### Finding the biaxial strain in the (100) plane that gives RhIrO4 (Cmmm) the wanted in-plane stress

Goal: find the biaxial strain in the (100) plane at which the in-plane stress of RhIrO4 (Cmmm) reaches -5.872 GPa, within 1.000 GPa. Calculations with PW91 in SIESTA answer this. Calculations are available at -2, -1, +1 and +2 % and at no other settings.

Starting at +1 %: 5.817 GPa. Current result too high, and more stretching needs more tensile stress, so the search moves to -2 %. Result: -13.712 GPa.

By a straight line through the last two points, the target lies at about -0.8 %. The run at -1 %, the closest setting available, gives -6.484 GPa. The search ends with this run, as the result lies within the tolerance.